This section searches for the pressure that brings the minimum direct gap of KLiTa2O6 (R32) to 2.661 eV, to within 0.010 eV, using PBEsol calculations in the unnamed code. For this question the available settings are 0, 2, 4 and 8 GPa. No other values can be computed.

The result of the first run, at 0 GPa, is 2.580 eV.
The search began at the edge of the available settings, where the result came out too low. This leaves one direction open, and the run with 4 GPa gives 2.689 eV.
With the target between the results at 0 GPa and 4 GPa, the next setting is 2 GPa, inside that range. The result is 2.638 eV.
Since the results for 2 GPa and 4 GPa bracket 2.661 eV but neither is within the tolerance, no available setting meets the target. The closest result, 2.638 eV, comes from 2 GPa. A linear estimate between the two puts the target at approximately 2.9 GPa.